The target was an electron affinity of 3.88 eV, with a tolerance of 0.07 eV, and the candidates were 11 films with (11-20) faces. Each run used PBE0@PBE in GPAW 26.7.0 and covered a single candidate. We took the crystal structures as previously relaxed with PBE. Before the search, we gathered the band gap of each candidate from earlier calculations:

| candidate | crystal structure | film | band gap (eV) |
|---|---|---|---|
| AlGa2As2P(11-20) | P3m1 | 4.0 Å | 3.228 |
| LaLuO3(11-20) | P3m1 | 5.6 Å | 4.868 |
| GeTe(11-20) | R3m | 6.3 Å | 1.674 |
| BaMg2P2(11-20) | P-3m1 | 13.2 Å | 2.773 |
| GaAlN2(11-20) | P3m1 | 7.9 Å | 3.993 |
| AlBN2(11-20) | P3m1 | 7.1 Å | 4.019 |
| MgZnO2(11-20) | R3m | 9.8 Å | 4.297 |
| Mg2PBr(11-20) | R3m | 8.5 Å | 2.625 |
| AlInAs2(11-20) | R3m | 4.2 Å | 3.099 |
| Al2SbAs(11-20) | R3m | 10.6 Å | 1.734 |
| Sr3Hg2PbCl12(11-20) | – | 8 Å, Hg at the surface | 4.266 |

Among films with (11-20) faces, earlier results showed that the electron affinity was mostly smaller where the band gap was larger. The search followed this trend.

A first run was made for MgZnO2(11-20), giving 3.12 eV.

Since the value was below the target, the search moved to a smaller band gap with AlGa2As2P(11-20), at 3.228 eV, which gave 3.03 eV.

The rule of thumb failed for AlGa2As2P(11-20), whose result moved away from the target. Since band gap evidently did not settle the matter alone, we carried on. Since the value was below the target, the search moved to a smaller band gap with Mg2PBr(11-20), at 2.625 eV, which gave 3.48 eV.

According to a straight line through the two latest points, the target corresponded to a band gap near 2.089 eV. We chose Al2SbAs(11-20), whose band gap of 1.734 eV came closest, and obtained 3.93 eV.

This crystal fell within the tolerance, so the search was complete after four runs.